Using PBEsol in GPAW 26.7.0, we searched for the share of Se replaced by Te at which the formation energy of Sb2Se3 (single layer) equalled -0.2051 eV/atom within 0.0080 eV/atom. Only 0, 33.3, 66.7, 83.3 and 100 % were open to calculation, so the answer had to be chosen from among these values.

Starting at 33.3 %, we found -0.1422 eV/atom. Too high, but one run alone did not reveal which way to move. A run at 66.7 % followed and gave -0.0976 eV/atom. The last step went the wrong way, so the next run was made on the other side, at 0 %. It gave -0.1996 eV/atom. This fell within the tolerance, so the search was complete after three runs.